### A search among point defects in crystals that contain tin for a wanted change in volume per atom

There are 13 point defects in crystals that contain tin to choose from. The aim is a change in volume per atom of 0.615 %, within 0.100 %. Candidates are calculated one after the other with GFN1-xTB in tblite.

For each candidate, the distance to the site's neighbours has already been calculated. We collect these values here.

```
candidate  crystal structure                                            defect  mean distance to neighbours (Å)
Si4Ge3Sn                Pmm2  6.25% P, +4.5% biaxial strain in the (010) plane                             2.55
Si3Ge3Sn2               P3m1                                          16.7% Al                             2.52
SiSn                     R3m                                            20% Bi                             2.82
SiGe6Sn                 P3m1                         P-doped, cell of 32 atoms                             2.53
Si7SnC8                  R3m                                           14.3% P                             1.87
SiGe4Sn                 P2_1                        Bi-doped, cell of 36 atoms                             2.73
Si5Ge7Sn2               Imm2                         B-doped, cell of 28 atoms                             2.24
Si4Ge5Sn                Imm2                         P-doped, cell of 30 atoms                             2.40
Si7Sn3                   R3m                                          14.3% As                             2.49
Si5Ge6Sn                  C2                        Ga-doped, cell of 48 atoms                             2.55
Si3Sn                  P-4m2                                            10% Bi                             2.68
Si7Ge6Sn                 R3m                         B-doped, cell of 42 atoms                             2.23
Si5Ge3Sn2                R3m                        Sb-doped, cell of 30 atoms                             2.71
```

We draw on earlier results for point defects in crystals that contain tin. In these, a larger distance to the site's neighbours usually comes with a larger change in volume per atom. The search is guided accordingly.

1. The first candidate is Si7SnC8 with 14.3% P. Its change in volume per atom comes out as −1.666 %.
2. Too low. We move to a larger distance to the site's neighbours and select B-doped Si7Ge6Sn, with 2.23 Å. There the value is −2.023 %.
3. Against expectation, B-doped Si7Ge6Sn moved away from the target. The distance to the site's neighbours is a useful guide, but not a complete one. We proceed. To raise the value, a candidate with a larger distance to the site's neighbours was selected. Si3Sn with 10% Bi, with 2.68 Å, gave 0.653 %.

The search is complete after three runs. This is the crystal sought.